## Finding the biaxial strain in the (100) plane that gives Sn2Pb2TeSe2S (P4/mmm) a chosen density

We want the density of Sn2Pb2TeSe2S (P4/mmm) to come to 6.671 g/cm³, within 0.009 g/cm³, and ask which biaxial strain in the (100) plane achieves this. The answer comes from PET-OMat-S calculations in UPET. The choice is restricted to -0.75, 0, +0.75 and +1.5 %, since these are the only settings at which a run can be made.

Our first calculation is made at 0 %. It gives 6.790 g/cm³. So far the value is too high. Physics gives a clear hint here: stretching a crystal usually lowers its density. Following that hint, we move to +1.5 % and obtain 6.669 g/cm³. This is within the tolerance, and the search ends here after two runs.